Search over biaxial strain in the (0001) plane for a target maximum zone-centre phonon frequency without LO shift in LiAlS2 (P3m1)

This section determines the biaxial strain in the (0001) plane that gives LiAlS2 (P3m1) a maximum zone-centre phonon frequency without LO shift of 579 cm⁻¹, within 2 cm⁻¹, from WC calculations in SIESTA. The available settings are limited to -3, -1.5, 0, +1.5 and +3 %.

The first run, at 0 %, gives 561 cm⁻¹.

Since one run alone does not reveal the direction and the value is too low, we try -3 % next and obtain 580 cm⁻¹.

This lies within the tolerance of the target, and the search ends here.

Interpolation between the runs gives about -2.84 % as the setting for exactly 579 cm⁻¹.